In this exercise, we look for the pressure at which HfO2 (fluorite) has a volume per atom of 10.73 Å³, to within 0.02 Å³. The calculations use r2SCAN in the unnamed plane-wave code. In this exercise, calculations are limited to -2, -1, 0, 1.8, 3, 4.2, 7, 9, 15, 18, 30, 45, 50, 60, 75 and 100 GPa.

We start at 3 GPa and get 10.67 Å³. The current value is too low. We know that pressure lowers the volume per atom. That points to -2 GPa as the next setting, and it gives 10.87 Å³. Drawing a straight line through the last two results, we expect the target at about 1.5 GPa. We run at the closest available setting, 1.8 GPa, and get 10.72 Å³. That is close enough to the target of 10.73 Å³, and we stop after three runs.